A search among sheets that contain silicon for a prescribed band gap

Calculations with LDA in SIESTA 5.4.2 are used to identify which of 9 sheets that contain silicon has a band gap of 0.26 eV, within 0.05 eV. The candidates are treated one at a time. The following table lists the mean nearest-neighbour distance of the candidates, taken from earlier calculations.

| candidate | form | mean nearest-neighbour distance (Å) |
|---|---|---|
| SiS2 | 2 layers | 2.30 |
| TiSiTe | single layer | 2.64 |
| Cr2SiGeTe6 | 2 layers | 2.55 |
| HfSiTe | single layer | 2.73 |
| Zn3SiPb2Cl18 | single layer | 2.38 |
| Zn3Si2PbCl18 | single layer | 2.32 |
| ZrSiTe | single layer | 2.75 |
| SiSnTe | single layer | 2.88 |
| ZnSiCl6 | single layer | 2.25 |

The choice is guided by earlier results for sheets that contain silicon, in which those with a larger mean nearest-neighbour distance mostly have a smaller band gap.

For Zn3Si2PbCl18, the first candidate, the calculated band gap is 1.25 eV.

Since the value is too high, a candidate with a larger mean nearest-neighbour distance follows, namely Zn3SiPb2Cl18 with 2.38 Å. The calculation gives 1.30 eV.

Contrary to expectation from the rule of thumb, the result for Zn3SiPb2Cl18 moved away from the target. The mean nearest-neighbour distance is thus only a partial guide, and the search goes on. As the value exceeds the target, the next candidate is chosen with a larger mean nearest-neighbour distance. This is TiSiTe (2.64 Å), which yields 0.00 eV.

A straight line through the last two results puts the target at a mean nearest-neighbour distance of about 2.59 Å. Of the remaining candidates, Cr2SiGeTe6 comes nearest (2.55 Å), and it gives 0.25 eV.

Having reached the target after four runs, the search ends with this crystal.